# Matching a target minimum direct gap among films with (100) faces

The search looked for a minimum direct gap of 1.592 eV, within 0.100 eV, among 13 films with (100) faces. Each candidate was calculated in turn in Quantum ESPRESSO at the PBE level. Earlier calculations had given the mean nearest-neighbour distance for each candidate, listed in the table below.

| candidate | crystal structure | film | mean nearest-neighbour distance (Å) |
|---|---|---|---|
| Ga5As2P3(100) | I-4m2 | 7.9 Å | 2.38 |
| Sr2HfTiO6(100) | I4/m | 8.5 Å | 2.06 |
| Sr4Sb2O(100) | I4/mmm | 10.0 Å | 2.86 |
| Ba4In2Te2S5(100) | P4/mbm | 8.5 Å | 2.76 |
| Pb3SeS2(100) | Imm2 | 4.3 Å | 2.79 |
| HfTiO4(100) | Pmn2_1 | 3.9 Å | 1.84 |
| Zn2CdS3(100) | I-4m2 | 5.9 Å | 2.35 |
| Zn5TeSe4(100) | I-4m2 | 6.2 Å | 2.46 |
| ZrTiO4(100) | I-4m2 | 3.9 Å | 1.91 |
| HfSnO4(100) | P-42_1m | 4.8 Å | 1.99 |
| Bi2SeO2(100) | I4/mmm | 7.9 Å | 2.32 |
| CdHg4Se5(100) | I-4m2 | 8.9 Å | 2.63 |
| TiSiO4(100) | Pmn2_1 | 5.7 Å | 1.71 |

In earlier results for films with (100) faces, those with a larger mean nearest-neighbour distance tended to have a smaller minimum direct gap. Candidates were chosen with this in mind. Ga5As2P3(100) was calculated first. Its minimum direct gap was 1.357 eV. Since the value fell short of the target, the next candidate was Bi2SeO2(100), with a smaller mean nearest-neighbour distance of 2.32 Å. Its result was 1.567 eV. This was the crystal sought, and the search ended after two runs.